For CdO (P6_3/mmc), I want to know at which share of Cd replaced by Zn the lattice parameter c equals 4.593 Å to within 0.007 Å. I run VASP 6.6.1 with OFR2 at a series of settings to find out. My runs are restricted to 0, 16.7, 50, 83.3 and 100 %.

At 0 % I get 4.740 Å. Since the first value, taken at one end of the available settings, was too high, the remaining candidates all lie on a single side. Next comes 50 %, and it gives 4.607 Å. The direction was right, but the step was too short. The next run, further on at 100 %, gives 4.499 Å. Between 50 % and 100 % the value must pass the target, so I calculated at 83.3 % next and got 4.573 Å. Neither 50 % nor 83.3 % gives a result within the tolerance, although they are neighbouring settings and the target of 4.593 Å lies between their results. The nearest I can get is 50 %, with 4.607 Å. By a straight line between the two results, the target would be reached at about 64 %.